Which biaxial strain in the (001) plane gives Mg4Te2SeS (P-42m) a volume per atom of 28.717 Å³, to within 0.020 Å³? Runs with SCAN in VASP settle the question. Only the settings -1, -0.5, 0, +0.5 and +1 % are available for runs.

The first run, at -1 %, gives 28.364 Å³. So far the result is too low. We know that stretching a crystal usually gives it more volume. This tells us which side to search, and the next run uses -0.5 %, which gives 28.449 Å³. Drawing a straight line through the last two results puts the target near +1.08 %. The run at +1 %, the nearest setting, gives 28.711 Å³. This lies within the tolerance, so the search stops.